The question is at which biaxial strain in the (001) plane the maximum atomic spin moment of MoCl3 (C2/m) reaches 1.45 μB, within 0.01 μB. Calculations with rVV10 in VASP answer it. The available settings are limited to -3.6, -2.4, -1.2 and 0 %.

A first calculation at 0 % yields 1.57 μB. With the starting setting at the edge of what is available and its result above the target, the search can only proceed in one direction. It moves to -1.2 %, where the calculation returns 1.52 μB.

A straight line through the two latest runs suggests about -2.9 %. The run is made at -2.4 %, the closest available setting. It gives 1.48 μB. A linear estimate from the last two runs puts the target near -3.3 %. The closest setting that can be used is -3.6 %. The run there gives 1.45 μB. The result falls inside the tolerance. The search is complete.